For NbSiAs (P4/nmm), the pressure is sought at which the basal-plane Drude plasma energy equals 2.256 eV within 0.005 eV. The search uses PBEsol as implemented in VASP. The set of permitted settings is limited to 0, 2, 4 and 6 GPa, and any run must use one of these.

The first run, at 0 GPa, gives 2.148 eV. The first run was made at one end of the range of settings, and its value came out too low. Only settings on one side of it therefore remain, so 2 GPa was run next, giving 2.205 eV. A straight line through the last two runs reaches the target at about 3.8 GPa. The nearest available setting is 4 GPa, which gives 2.239 eV. Still short of the target, though heading the right way, so the next run goes on to 6 GPa. The result is 2.257 eV. The search therefore stops at 6 GPa, where the value of 2.257 eV meets the target of 2.256 eV. In all, four runs were needed. If the runs are interpolated, 2.256 eV itself would be reached at about 5.89 GPa.

The runs described above are listed in the table below in the order in which they were carried out.

```
pressure (GPa)  basal-plane Drude plasma energy (eV)
0                                              2.148
2                                              2.205
4                                              2.239
6                                              2.257
```